For HfTiN2 (P4/mmm), the biaxial strain in the (001) plane giving a density of 9.77 g/cm³ within 0.02 g/cm³ is located by calculations with revPBE in GPAW. Runs can be performed at -1, 0, +1 and +2 %, and at no other setting.

Run 1 is made at 0 % and gives 9.61 g/cm³. It is known that stretching a crystal usually lowers its density. As the value was too low, the search moved to −1 %, and the result was 9.76 g/cm³. This is within the tolerance, and the search was stopped after two runs.